The question is which biaxial strain in the (001) plane brings the volume per atom of Ba2CuO3 (Immm) to 18.5 Å³, within 0.1 Å³. Calculations with PET-OMat-S in UPET 0.3.1 answer it. Runs are possible only at 0, +1.2, +2.4 and +3.6 %.

Run one is at 0 %. It gives 17.6 Å³. The value so far is too low. It is known that stretching a crystal usually gives it more volume. This points to +2.4 %. The run there gave 18.2 Å³. A straight line through the last two results points to roughly +3.6 %. The next run uses +3.6 %, the nearest setting. It yields 18.5 Å³. The value falls inside the tolerance. The search took three runs in all.